Among 10 crystals of three elements, which one has a band gap of 2.0 eV, within 0.1 eV? To answer this, we calculate the band gap with PBE0 in PySCF 2.15.1, one candidate after another. The crystal structures had been relaxed beforehand with PBE.

The table gives the mean atomic mass of each candidate. These values are known in advance.

| candidate | structure | mean atomic mass (u) |
|---|---|---|
| Hg2TeSe | P3m1 | 151.9 |
| InB3N4 | P-43m | 25.4 |
| SnIBr | P4/nmm | 108.5 |
| Cu2HgI4 | P-42m | 119.3 |
| CdPbS2 | P3m1 | 95.9 |
| Al3InAs4 | P-43m | 61.9 |
| In2CdTe4 | I-4 | 121.8 |
| TaCu3Se4 | P-43m | 85.9 |
| CuBiO2 | P3m1 | 76.1 |
| SiPbC2 | P3m1 | 64.8 |

The choice is guided by a trend. For crystals of three elements, those with a higher mean atomic mass mostly show a smaller band gap.

The starting candidate is SnIBr. The value obtained is 2.6 eV. Too high. We move to a higher mean atomic mass and select In2CdTe4, with 121.8 u. There the value is 2.0 eV. With this result the target is met. The search ends here.